The lattice parameter b of Ca3WO6 (P2_1/c) as a function of share of Ca replaced by Mg, with a search for a target value

Using r2SCAN in VASP 6.6.1, I searched for the share of Ca replaced by Mg that gives Ca3WO6 (P2_1/c) a lattice parameter b of 5.502 Å, within 0.030 Å. Only the settings 0, 33.3, 66.7, 83.3 and 100 % can be calculated here.

The first run, at 83.3 %, gives 5.366 Å. The result lies below the target, but the direction is not yet clear from one run, so I try 33.3 %. That gives 5.562 Å. The runs at 33.3 % and 83.3 % lie on either side of the target, so I go to 66.7 % between them and obtain 5.486 Å. This is within the tolerance, so I stopped after three runs.